The task is to find which of 14 crystals of space group P3m1 has a minimum direct gap of 1.6 eV, within 0.1 eV. We calculate the minimum direct gap for one candidate at a time with revPBE in FLEUR. The geometries come from an earlier relaxation with PBE.

For every candidate, the mean atomic mass is known beforehand and listed here.

| candidate | mean atomic mass (u) |
|---|---|
| Sr3SnSe | 92.1 |
| Al3As2P | 43.6 |
| Cd2TeSe | 107.8 |
| CdZnS2 | 60.5 |
| Sr3GeSe | 82.9 |
| SiC | 20.0 |
| Ge3TeSeS | 76.1 |
| MgZn3Se2S2 | 55.3 |
| Zn2CdHgS4 | 71.5 |
| Pb2TeSe | 155.2 |
| Zn2TeSe | 84.3 |
| YScO3 | 36.4 |
| La2LuYO6 | 63.8 |
| GaIn2P3 | 65.4 |

We can use a trend from earlier results here. For crystals of space group P3m1, those with a higher mean atomic mass mostly have a smaller minimum direct gap. First we calculate YScO3 and get 4.0 eV. Too high. We pick Cd2TeSe, whose mean atomic mass is higher at 107.8 u, and obtain 0.3 eV. The last two results give a linear estimate of about 82.7 u for the mean atomic mass. Of the crystals still left, Sr3GeSe is closest at 82.9 u. Its result is 0.7 eV. Since the result is too low, the next candidate should have a lower mean atomic mass. We take CdZnS2 (60.5 u) and get 1.4 eV. From a straight line through the last two results, the target should sit at a mean atomic mass of about 54.1 u. MgZn3Se2S2, with 55.3 u, is the nearest remaining candidate and gives 1.6 eV. This is the one we were looking for, found after five runs.